# A crystal with the wanted electron affinity, picked from films that contain oxygen

We want a crystal with an electron affinity of 4.755 eV, within 0.200 eV, from a list of 15 films that contain oxygen. Method: r2SCAN, program: VASP, one candidate per run.

Each candidate's band gap is known from previous calculations and listed below.

```json
[
  {"candidate": "Sc2TaNbO8(001)", "crystal structure": "Immm", "film": "6.8 Å", "band gap (eV)": 3.5},
  {"candidate": "Zn2CdO3(110)", "crystal structure": "Cmc2_1", "film": "10.1 Å", "band gap (eV)": 1.1},
  {"candidate": "Li2SiO3(110)", "crystal structure": "Cmc2_1", "film": "14.0 Å", "band gap (eV)": 5.0},
  {"candidate": "MgZnO2(110)", "crystal structure": "P4/mmm", "film": "17.0 Å", "band gap (eV)": 2.0},
  {"candidate": "KSrCO3F(11-20)", "crystal structure": "P-6m2", "film": "5.2 Å", "band gap (eV)": 4.2},
  {"candidate": "MgHfIn2O6(11-20)", "crystal structure": "P-3m1", "film": "5.2 Å", "band gap (eV)": 2.2},
  {"candidate": "Na2SeO4(010)", "crystal structure": "Fddd", "film": "10.4 Å", "band gap (eV)": 4.1},
  {"candidate": "HfGeO4(100)", "crystal structure": "Cmmm", "film": "12.9 Å", "band gap (eV)": 1.7},
  {"candidate": "Y2HfO5(001)", "crystal structure": "Cmcm", "film": "16.1 Å", "band gap (eV)": 3.6},
  {"candidate": "LiNbO2(11-20)", "crystal structure": "P6_3/mmc", "film": "5.7 Å", "band gap (eV)": 0.2},
  {"candidate": "ScAsO4(110)", "crystal structure": "I4_1/amd", "film": "7.1 Å", "band gap (eV)": 4.0},
  {"candidate": "TiO2(001)", "crystal structure": "Pnma", "film": "9.0 Å", "band gap (eV)": 3.0},
  {"candidate": "ZrO2(110)", "crystal structure": "I4_1/amd", "film": "5.7 Å", "band gap (eV)": 4.4},
  {"candidate": "LaTi2TaO8(100)", "crystal structure": "I-4m2", "film": "10.6 Å", "band gap (eV)": 3.1},
  {"candidate": "SrGeTeO6(11-20)", "crystal structure": "P312", "film": "7.6 Å", "band gap (eV)": 2.1}
]
```

For films that contain oxygen, past results show band gap and electron affinity mostly moving in opposite directions: a larger band gap, a smaller electron affinity. That steers the search. Na2SeO4(010) goes first and gives 3.411 eV. That falls short. Trying a smaller band gap with TiO2(001) (3.0 eV) gives 3.888 eV. From a straight line through the last two results, we'd want a band gap near 1.0 eV. Zn2CdO3(110) comes nearest (1.1 eV) and gives 4.708 eV. This is the crystal we were looking for, found after three runs.